Among 8 crystals of space group R-3m that contain tin, we seek a crystal whose Fermi velocity equals 7.86 ×10⁵ m/s to within 0.20 ×10⁵ m/s. Candidates are calculated one after the other with LDA, using CP2K 2026.2.

Known values of the mean atomic mass for the candidates are as follows.

```json
[
  {"candidate": "TiSnC2", "mean atomic mass (u)": 47.65},
  {"candidate": "SiSn", "mean atomic mass (u)": 73.40},
  {"candidate": "Si3Sn", "mean atomic mass (u)": 50.74},
  {"candidate": "ZnSnTe2", "mean atomic mass (u)": 109.82},
  {"candidate": "CdSnAs2", "mean atomic mass (u)": 95.24},
  {"candidate": "ZrSnS2", "mean atomic mass (u)": 68.51},
  {"candidate": "TiSnN2", "mean atomic mass (u)": 48.65},
  {"candidate": "AgSn", "mean atomic mass (u)": 113.29}
]
```

Earlier results for crystals of space group R-3m that contain tin show that those with a higher mean atomic mass mostly have a higher Fermi velocity. This guides the choice of the next candidate.

1. AgSn is calculated first and gives 13.08 ×10⁵ m/s.
2. This is too high, so a crystal with a lower mean atomic mass is taken next: SiSn, with a mean atomic mass of 73.40 u. It gives 4.49 ×10⁵ m/s.
3. A linear estimate from the last two results puts the target near a mean atomic mass of 89.05 u. The closest remaining candidate is CdSnAs2, with 95.24 u, which yields 8.02 ×10⁵ m/s.

The crystal sought has thereby been found, after three runs in total.